# Screening crystals of two elements for a target quasiparticle mass enhancement

The question here is which of 11 crystals of two elements has a quasiparticle mass enhancement of 4.3, within 0.1, where the quasiparticle mass enhancement is calculated with PBEsol+DMFT in w2dynamics 1.1.5 on the bands of Quantum ESPRESSO 7.5 one candidate at a time. Before these calculations, all structures were relaxed with PBEsol. DMFT describes the paramagnet at 600 K. We start from the maximum lasting d-shell moment of each candidate, which earlier calculations provide, as shown in the following table.

```
candidate     structure  max. lasting moment of a d shell (μB)
Pd2Si      antifluorite                                  0.020
MnSi              P2_13                                  0.634
VFe3         Cu3Au type                                  0.645
InNi3          P6_3/mmc                                  0.177
ZrTi            WC type                                  0.127
Fe3Sn          P6_3/mmc                                  1.647
Mo3Ge             Pm-3n                                  0.064
Al2Mo5             R-3m                                  0.133
CoGe2            I4/mcm                                  0.112
VB                 Cmcm                                  0.050
Ni5Cu3             R-3m                                  0.321
```

The choice is guided by a pattern seen in earlier results for crystals of two elements: a larger maximum lasting d-shell moment mostly comes with a larger quasiparticle mass enhancement. Starting with ZrTi, the quasiparticle mass enhancement is 1.1. Below target. The next choice is Fe3Sn, with a larger maximum lasting d-shell moment of 1.647 μB. Its result is 4.3. This is the crystal we were looking for, so the search ends here, after two runs.